Screening crystals that contain mercury for a wanted band gap

We have 14 crystals that contain mercury and want the one whose band gap is 2.08 eV, within 0.08 eV. Each candidate gets its own HSE03 calculation in VASP, one after another. The crystal structures were relaxed beforehand with PBEsol, and these calculations start from those structures. We already know the mean atomic mass of all the candidates:

| candidate | structure | mean atomic mass (u) |
|---|---|---|
| HgPb3Te3S | P3m1 | 154.63 |
| HgS | zinc blende | 116.33 |
| CdHg2S3 | I-4m2 | 101.63 |
| MgZnHgTe3 | Imm2 | 112.18 |
| ZnCdHg2S4 | P3m1 | 88.40 |
| Zn2CdHgP2Cl2 | Pmm2 | 72.08 |
| Zn4Cd2Hg2P4BrCl3 | Fmm2 | 74.85 |
| MgHg3Te4 | P-43m | 142.06 |
| HgTe | wurtzite | 164.09 |
| KHgSb | P6_3/mmc | 120.48 |
| Mg3HgTe3S | P3m1 | 86.05 |
| Cd2HgTe2Se | I-4m2 | 126.60 |
| HgZnTe2 | P-4m2 | 130.29 |
| MgZnHgTe3 | Cm | 112.18 |

For crystals that contain mercury, earlier results show that the mean atomic mass and the band gap mostly move in opposite directions, with a higher mean atomic mass going along with a smaller band gap, and that guides the search.

1. The first candidate is KHgSb, with a band gap of 0.00 eV.
2. Since that is too low, Zn2CdHgP2Cl2, with a lower mean atomic mass of 72.08 u, is next. Result: 2.04 eV.

That settles it: this crystal is the one we were looking for.